This page follows a search among 10 crystals that contain indium for a bulk modulus of 61.1 GPa, within 4.0 GPa. Each candidate gets its own PET-OMat-S calculation in UPET. The following table gives the mean nearest-neighbour distance of the candidates, taken from earlier calculations.

```
candidate      structure  mean nearest-neighbour distance (Å)
GaIn2P3            I-4m2                                 2.49
GaIn2Bi3           I-4m2                                 2.90
AlInCoNi          I4/mmm                                 2.60
AlGaIn2Sb4            Cm                                 2.74
InCo6BiN2         P4/mmm                                 2.11
AlGaInP3            Imm2                                 2.42
Al2Ga2InAs2P3         Cm                                 2.43
GaIn2Sb2P           P3m1                                 2.65
GaIn3Sb2As2         Pmm2                                 2.69
Ga2In3            I4/mmm                                 3.08
```

Earlier results for crystals that contain indium suggest a rule of thumb. If the mean nearest-neighbour distance is larger, the bulk modulus is mostly lower, and this steers the search.

For Al2Ga2InAs2P3, the first candidate, we get 68.0 GPa. This is too high, so we move to a crystal with a larger mean nearest-neighbour distance: GaIn2P3, with 2.49 Å. It gives 62.9 GPa. This crystal matches the target of 61.1 GPa, and the search ends.